**HfTiO4 (Pc): finding the strain along [010] under uniaxial stress that gives the wanted mean nearest-neighbour distance**

Here we look for a strain along [010] under uniaxial stress that brings the mean nearest-neighbour distance of HfTiO4 (Pc) to 1.924 Å. The tolerance is 0.001 Å. The runs use PBE in SIESTA. Pick from 0, +1.2, +2.4 and +3.6 %. Those are the only settings we can run.

Our first setting is +2.4 %. It gives 1.929 Å. The last value was too high. Since stretching a crystal usually moves its atoms apart, the right move is toward +1.2 %. The result there is 1.926 Å.

Draw a straight line through the last two results. It hits the target near +0.4 %. We run at 0 %, the closest setting we have, and get 1.924 Å. Good, that is within the tolerance. No more runs are needed.